Finding a crystal with a chosen volume per atom among crystals that contain oxygen

Question: which of 16 crystals that contain oxygen reaches a volume per atom of 11.801 Å³, within 0.200 Å³? I answer it one calculation at a time, with PBE in VASP. The mean atomic mass is known in advance for all candidates:

| candidate | mean atomic mass (u) |
|---|---|
| Rb4SnO4 (P-1) | 58.3 |
| Nb3S2O2 (Pm) | 53.5 |
| NbRuPb2O6 (P4/mbm) | 70.4 |
| TiVO4 (Pmc2_1) | 27.1 |
| MgZn5O6 (Cm) | 37.3 |
| LaYAl2O6 (R32) | 37.8 |
| LaScAl2O6 (P3m1) | 33.4 |
| Y2TaSbO8 (Cm) | 50.7 |
| CrWO6 (P4/mmm) | 41.5 |
| GdGa3O6 (Cm) | 46.2 |
| ZrHf2TiO8 (P2/m) | 52.0 |
| Zn4SeO3 (Amm2) | 48.6 |
| KPd2O3 (R-3m) | 50.0 |
| VPO4 (Cmcm) | 24.3 |
| Li2MgNb2O7 (I4/mmm) | 28.0 |
| BaYAg2O5 (P4/mmm) | 58.0 |

My choice follows earlier results for crystals that contain oxygen, in which the volume per atom is mostly larger where the mean atomic mass is higher.

KPd2O3 comes first. It gives 17.243 Å³. The result is above the target, so the next pick has a lower mean atomic mass. That is Li2MgNb2O7, with 28.0 u, and it gives 11.758 Å³. That is the crystal sought. I needed two runs to find it.